The task here is to find the pressure at which CdSiAs2 (P3m1) has a density of 4.914 g/cm³, allowing 0.010 g/cm³ either way. The calculations use PET-MAD-S 1.6 in UPET. The settings at which I am able to carry out runs are 0, 1, 2 and 3 GPa.

At 0 GPa the calculation gives 4.838 g/cm³. My result is too low at this point. Since pressure raises the density, the next setting should be 2 GPa. It gives 4.999 g/cm³. If I draw a straight line through the last two results, it meets the target near 0.9 GPa. I run the closest available setting, 1 GPa, and obtain 4.920 g/cm³. This is within the tolerance, so the search ends here.